**Locating the biaxial strain in the (001) plane at which CuF2 (P4_2/mnm) reached the desired density of states near the Fermi level**

In this section, the biaxial strain in the (001) plane was sought at which the density of states near the Fermi level of CuF2 (P4_2/mnm) reached 0.42 states/eV per atom to within 0.01 states/eV per atom. The runs were made with PBEsol in the unnamed plane-wave code. Calculations could be performed at -2.4, -1.2, 0, +1.2 and +2.4 %, and at these settings alone.

The search began at +1.2 %, where the value came out at 0.39 states/eV per atom. The value was too low. Since one run alone did not indicate the direction, a second one followed at 0 %, giving 0.42 states/eV per atom. It fell within the tolerance, so the search stopped at this point.